I sought, among 15 crystals that contain indium, a crystal with an elastic constant C13 of 37.3 GPa within 3.0 GPa. The elastic constant C13 was computed with PET-OMAD-S in UPET, one candidate at a time.

Earlier calculations provide the volume per atom of every candidate, and I collect them here.

```
candidate       structure  volume per atom (Å³)
In2Pt8P            P4/mmm                15.659
AlGa4InN6            P3m1                11.885
InAuP2                R3m                22.772
InNi               P6/mmm                16.813
AlIn3As2P2            R3m                25.438
Ga4In4Bi4Sb3As        R3m                32.372
AlIn5Sb4As2          P3m1                31.444
TiIn               P4/mmm                18.449
In2CS                 R3m                20.605
LuInN2             P4/mmm                12.711
InCuSe2             I-42d                24.091
In3Au2Sb              R3m                23.939
Ga2InBiAs2           P3m1                27.412
Sc2GaInN4            R-3m                11.059
Al2GaIn2As5           R3m                24.959
```

In earlier results for crystals that contain indium, the volume per atom and the elastic constant C13 have mostly moved in opposite directions, a larger volume per atom going with a lower elastic constant C13. I follow this trend in picking the next candidate. A first calculation, for Ga2InBiAs2, gives 29.4 GPa. Since the value falls short of the target, the next candidate should have a smaller volume per atom. I chose AlIn3As2P2 (25.438 Å³) and obtained 35.9 GPa. This is the crystal I was looking for, so the search ends here, after two runs.